### Searching crystals of space group P6_3/mmc for a given density

Search among 13 crystals of space group P6_3/mmc for a density of 6.2 g/cm³, within 0.1 g/cm³. Each density is calculated separately, with PBE in CP2K 2026.2. The table gives the mean atomic mass, known for all candidates.

| candidate | mean atomic mass (u) |
|---|---|
| Pt2Si | 139.41 |
| YN | 51.46 |
| In2Cd2O5 | 59.38 |
| LuAl3C3 | 41.71 |
| ScInSe3 | 79.34 |
| La2Sn | 132.18 |
| Ni2Si | 48.49 |
| Si2Ge | 42.93 |
| SiO2 | 20.03 |
| SrIn2As2 | 93.42 |
| Ti2SnC | 56.61 |
| InSn2N | 91.56 |
| VCoGe | 60.84 |

Earlier results for crystals of space group P6_3/mmc show a trend. Those with a higher mean atomic mass mostly have a higher density. This guides the choice.

For Si2Ge, the first candidate, the calculation gives 4.3 g/cm³. Since the result is too low, the next candidate has a higher mean atomic mass. This is VCoGe, with 60.84 u. Its result: 8.0 g/cm³. By a linear estimate the target lies at a mean atomic mass near 52.13 u. Among those left, YN is closest (51.46 u). Its result: 4.9 g/cm³. From the last two results, a straight line gives a mean atomic mass of about 55.39 u. The candidate Ti2SnC, at 56.61 u, is nearest. It gives 6.2 g/cm³. This crystal matches the target 6.2 g/cm³. The search stops after four runs.